This section identifies which of 9 films that contain phosphorus has an ionisation energy of 6.831 eV, within 0.020 eV. The ionisation energy is calculated for one candidate at a time with PBE in Quantum ESPRESSO 7.5.

Values of band gap for the candidates, obtained in earlier calculations, are collected in the table below.

\begin{tabular}{lrrr}
\hline
candidate & crystal structure & film & band gap (eV) \\
\hline
ZnP2O6(001) & C2/c & 7.1 Å & 1.940 \\
Ga3AsP2(11-20) & P3m1 & 3.9 Å & 1.817 \\
Ga6As5P(010) & Cm & 18.2 Å & 0.808 \\
Al3In2As3P2(11-20) & R3m & 4.1 Å & 1.911 \\
Al2In3As2P3(11-20) & R3m & 4.1 Å & 1.906 \\
InP(11-20) & wurtzite & 6.3 Å & 1.325 \\
Ga5As2P3(100) & I-4m2 & 5.9 Å & 0.362 \\
GaIn2As2P(11-20) & P3m1 & 4.2 Å & 1.660 \\
BP(11-20) & wurtzite & 8.0 Å & 1.109 \\
\hline
\end{tabular}

Earlier results for films that contain phosphorus show that those with a larger band gap mostly have a higher ionisation energy. This trend guides the choice of candidates.

The initial calculation, for GaIn2As2P(11-20), yields 5.276 eV. Since the result is too low, Al3In2As3P2(11-20) is chosen next for its larger band gap (1.911 eV). Its calculation yields 5.556 eV. This is too low, so a crystal with a larger band gap is taken next: ZnP2O6(001), whose band gap is 1.940 eV. It gives 6.818 eV. This crystal thus meets the target of 6.831 eV within the tolerance and ends the search after three runs.